For CdHg5S6 (Pm), the aim is a volume per atom of 26.756 Å³, within 0.030 Å³, and the biaxial strain in the (001) plane needed for it is sought through calculations with PBE in the unnamed code. Runs could be performed at -2.25, -1.5, -0.75 and 0 % and at no other settings.

Starting at -2.25 %, the value obtained is 26.052 Å³.

The value so far was too low. Since stretching a crystal usually gives it more volume, the next run moved to -1.5 %, which gave 26.282 Å³.

Drawing a straight line through the last two results puts the target near +0.05 %, so the next run is at 0 %, the closest setting available. It gives 26.744 Å³.

Since this is within the tolerance of the target value, the search was complete after three runs.